## Looking through crystals of space group I4/mcm for a set value of refractive index

Aim: find among 12 crystals of space group I4/mcm one whose refractive index is 2.51, within 0.04. Candidates are run one by one with PBEsol in VASP. The band gap of each candidate is known from earlier calculations:

```
candidate  band gap (eV)
K3CdH5               3.3
CsInS2               2.1
SrTiO3               1.9
SrSe2                0.4
SrZrO3               3.7
CsHF2                6.6
LaAlO3               3.5
KHF2                 7.1
MgHfO3               2.1
KInSe2               1.7
SrS2                 1.2
SrHfO3               4.1
```

For crystals of space group I4/mcm, earlier data show a lower refractive index mostly accompanying a larger band gap. That trend informs which candidate comes next.

First up is KHF2, which gives 1.39. The value falls short, so we pick KInSe2, with a smaller band gap of 1.7 eV. Result: 2.48. This crystal is the one sought, and the search ends.